What pressure gives TaBrN (P3m1) a lattice parameter c of 21.44 Å, within 0.05 Å? PBE+D3(BJ) calculations in VASP provide the answer. The choice is limited to 0, 1.5, 3 and 4.5 GPa, since runs are possible only there.

Starting at 3 GPa, the value is 21.69 Å.

The value so far is too high. Since pressure usually shortens the lattice parameters, the next setting is 4.5 GPa, which gives 21.43 Å. This meets the target of 21.44 Å within the tolerance after two runs.